For ZnO (wurtzite), we look for the biaxial strain in the (0001) plane that brings the density to 5.675 g/cm³, allowing a tolerance of 0.007 g/cm³. Each run is a PBE calculation in SIESTA. The settings open to us are limited to -2.4, -1.6, -0.8 and 0 %, so only these can be considered.

We begin at 0 %, which gives 5.536 g/cm³. The result is too low. Physics helps with the next choice here: stretching a crystal usually lowers its density. Following this, we move to -0.8 %, which gives 5.583 g/cm³. A linear estimate from the last two runs points to about -2.37 %. The nearest setting we can use is -2.4 %, and it gives 5.676 g/cm³. The result is within the tolerance of the target value, so no further runs are needed. In total the search took three runs.

All runs described above are summarised in the next table, in the order in which they were made.

| strain (%) | density (g/cm³) |
|---|---|
| 0 | 5.536 |
| -0.8 | 5.583 |
| -2.4 | 5.676 |